# Search for a target density among crystals of space group C2

Among 12 crystals of space group C2, one is sought whose density equals 5.06 g/cm³ within 0.10 g/cm³. Each candidate is calculated in turn with MACE-MPA-0 in MACE. Each candidate's mean atomic mass is known beforehand and appears in the following table.

```
candidate      mean atomic mass (u)
Al2Ga2GeSb2Te                 79.64
Rb2NaTi2AgO6                  41.13
HfSi3Ge2N8                    37.15
GeO2                          34.88
ZrSi2GeO8                     29.00
Al2Ga3InP6                    46.98
Na2TaNbO6                     41.58
Nb4AsP3                       67.43
Ge5Sn2Pb3                    122.22
Na8TiSn3O12                   32.50
Mg3ZnGe4O12                   31.04
ZrTiSi3Ge                     49.33
```

The choice is guided by earlier results for crystals of space group C2, in which a higher mean atomic mass was mostly accompanied by a higher density. The calculation for ZrSi2GeO8, the first candidate, gives 2.80 g/cm³. Because the last result is too low, the search moves to a crystal with a higher mean atomic mass, namely Al2Ga2GeSb2Te (79.64 u). The result is 4.63 g/cm³. The result lies below the target, so the search turns to Ge5Sn2Pb3, whose mean atomic mass of 122.22 u is higher. Its calculated value is 6.61 g/cm³. The search ended without a match. Judging from the results so far and the rule that guided the search, the sought crystal should have a mean atomic mass between 79.64 u and 122.22 u, but none of the untried candidates falls in that range. The closest result, 4.63 g/cm³, belonged to Al2Ga2GeSb2Te.